The aim was a mean nearest-neighbour distance of 1.8486 Å for TiO2 (C2/m), within 0.0006 Å, by varying the strain along [010] under uniaxial stress. Calculations used PBEsol in VASP 6.6.1. Only -1.5, -0.75, 0, +0.75 and +1.5 % are available as settings for the runs.

The run at 0 % gives 1.8521 Å. The current result is too high. Because stretching a crystal usually moves its atoms apart, the search moved to −1.5 %, which gave 1.8459 Å. The linear estimate is −0.85 %. The nearest setting we can use is −0.75 %. It gives 1.8489 Å. The target was 1.8486 Å, and this result is within the tolerance. The search ended after three runs.

All runs described above are collected in the following table, in order.

| strain (%) | mean nearest-neighbour distance (Å) |
|---|---|
| 0 | 1.8521 |
| −1.5 | 1.8459 |
| −0.75 | 1.8489 |